The task: find the strain along [0001] under uniaxial stress at which InAlN2 (R-3m) has a mean nearest-neighbour distance of 2.1402 Å, to within 0.0005 Å. Each run is an SCAN calculation in VASP. Only the settings 0, +0.75, +1.5 and +2.25 % are available for runs.

The search begins at 0 %, which gives 2.1369 Å. The value is too low. Since stretching a crystal usually moves its atoms apart, the next setting to try is +1.5 %, which gives 2.1431 Å. A linear estimate from the last two runs points to about +0.80 %, so we run at +0.75 %, the closest setting, and get 2.1400 Å. This meets the target of 2.1402 Å: +0.75 % gives 2.1400 Å, and the search ends after three runs.

The runs described above appear below in the same order as they were made.

```
strain (%)  mean nearest-neighbour distance (Å)
0                                        2.1369
1.5                                      2.1431
0.75                                     2.1400
```